# Pressure as a route to a target net spin moment per atom in ThFe2 (cubic Laves)

At what pressure does the net spin moment per atom of ThFe2 (cubic Laves) reach 1.21 μB within 0.01 μB? Runs with r2SCAN+rVV10 in the unnamed plane-wave code settle this. Calculations are available only at 0, 3, 6, 9 and 12 GPa, so the answer must be chosen from these settings.

In the first run, at 0 GPa, the value obtained is 1.24 μB. The opening run, at the outermost setting, returned a value that is too high. The remaining candidates all lie on one side of it, so 3 GPa follows, with a result of 1.21 μB. The target of 1.21 μB is thereby reached within the tolerance, after two runs in total.